# Adjusting biaxial strain in the (001) plane to obtain a given volume per atom for TaNbW2 (P2/m)

Aim: the biaxial strain in the (001) plane that brings the volume per atom of TaNbW2 (P2/m) to 16.917 Å³, within 0.020 Å³. Method: PBE in VASP. My calculations are restricted to the settings -2.4, -1.6, -0.8 and 0 %, so I cannot evaluate any value in between.

The first run, at 0 %, gives 16.980 Å³.

The result so far is too high. Since stretching a crystal usually gives it more volume, I move to -1.6 %, which gives 16.780 Å³.

I estimate the target at about -0.50 % with a straight line through the previous two runs. Running at -0.8 %, the nearest setting, I obtain 16.878 Å³.

Between -0.8 % and 0 % there is no further setting to try, and the target of 16.917 Å³ falls between their results. Neither is within the tolerance. Closest: -0.8 %, giving 16.878 Å³. Linear estimate for the target: about -0.49 %.

The following table records each of the runs above, in the order in which they were made.

```
strain (%)  volume per atom (Å³)
0                         16.980
-1.6                      16.780
-0.8                      16.878
```